**A minimum direct gap to order: picking from crystals of space group Amm2**

The search covers 9 crystals of space group Amm2, looking for one with a minimum direct gap of 2.0 eV, within 0.1 eV. Each candidate is calculated separately with HSE06 in the unnamed plane-wave code. All geometries had first been relaxed with rVV10, a different method from the one used here.

We already have the mean atomic mass of each crystal, as listed here.

```
candidate	mean atomic mass (u)
InB3N4	25
WMoO6	47
ScB3N4	17
AlB3P4	23
AlGaBN3	25
ScB2N3	18
AlB2N3	15
AlB3N4	14
AlBN2	16
```

Among crystals of space group Amm2, a higher mean atomic mass has mostly gone with a smaller minimum direct gap in earlier results, and the search uses this to pick candidates.

First up is AlB2N3, which gives 3.8 eV. The result is too high. Aiming lower, we pick a candidate with a higher mean atomic mass, namely InB3N4 with 25 u, and obtain 0.9 eV. If the last two results are joined by a straight line, the target falls at a mean atomic mass of roughly 21 u. Of the remaining crystals, AlB3P4 (23 u) is nearest, and it yields 1.2 eV. The last two results, taken along a straight line, suggest a mean atomic mass of about 18 u. Among the remaining candidates, ScB2N3 with 18 u lies closest. Its result is 1.9 eV. That matches the target of 2.0 eV within the tolerance, so the search ends with this crystal.